Aim of this series: pick out, from 13 crystals of space group Cmmm, a crystal with a formation energy of -1.844 eV/atom within 0.090 eV/atom, calculating one candidate at a time with PBE in SIESTA.

For each candidate the mean nearest-neighbour distance had been calculated before. The table gives these values.

\begin{tabular}{lr}
\hline
candidate & mean nearest-neighbour distance (Å) \\
\hline
NbMo & 2.784 \\
W2MoS9 & 2.347 \\
ZrHfSe4 & 2.647 \\
VCo3Si8 & 2.336 \\
TiSi & 2.644 \\
TaW4Mo3 & 2.746 \\
MgPdF4 & 2.061 \\
TaPO4 & 1.795 \\
TaSbSe4 & 2.616 \\
NbWO4 & 2.009 \\
Ba3ZrNb2O9 & 2.235 \\
Lu2CoRu5B4 & 2.294 \\
ZrHfCo4Ge4 & 2.449 \\
\hline
\end{tabular}

Earlier results for crystals of space group Cmmm showed that those with a larger mean nearest-neighbour distance mostly had a higher formation energy. This guided the choice of candidates. Started with NbMo, which gave -0.081 eV/atom. Too high, so a crystal with a smaller mean nearest-neighbour distance was taken next: Lu2CoRu5B4 (mean nearest-neighbour distance 2.294 Å). It gave -0.471 eV/atom. To bring the value down toward the target, a smaller mean nearest-neighbour distance was tried: TaPO4, at 1.795 Å, which gave -1.853 eV/atom. The value fell within the tolerance, so the search ended with this crystal.